Selecting from crystals that contain sulfur by Young's modulus

A Young's modulus of 63.04 GPa, within 2.00 GPa, is sought among 11 crystals that contain sulfur, calculating the candidates one by one with PET-MAD-S 1.6+D3(BJ) in UPET. The volume per atom of each candidate, known from earlier calculations, is listed below.

```
candidate	structure	volume per atom (Å³)
Al2AsPSe4S4	P2	26.3
Ca2ZrHfS6	R3	23.3
ZnCdGeS4	Imma	19.9
In8Te2Se3S3	Pm	29.8
Zn2Cd4Te3S3	C2	27.3
HfSn3SeS7	P3m1	23.3
ZrSn4Se2S8	P3m1	23.5
NbAg3S4	P-43m	27.2
GeSeS	C2/m	21.2
Zn2GeSnS6	R3	18.8
NbReMoS6	Cm	18.1
```

For crystals that contain sulfur, earlier results show that a larger volume per atom mostly goes with a lower Young's modulus, and this guides the choice. The search starts with Zn2GeSnS6, which gives 75.69 GPa. Since the result is too high, GeSeS is taken next, with its larger volume per atom of 21.2 Å³. It gives 52.48 GPa. The last two results, joined by a straight line, point to a volume per atom of about 20.1 Å³. Of the remaining crystals, ZnCdGeS4, with 19.9 Å³, is closest and gives 70.06 GPa. The search ends here. Its guiding rule and the values found so far require a volume per atom between 19.9 Å³ and 21.2 Å³, a range that none of the untried candidates occupies. The closest value, 70.06 GPa, was found for ZnCdGeS4.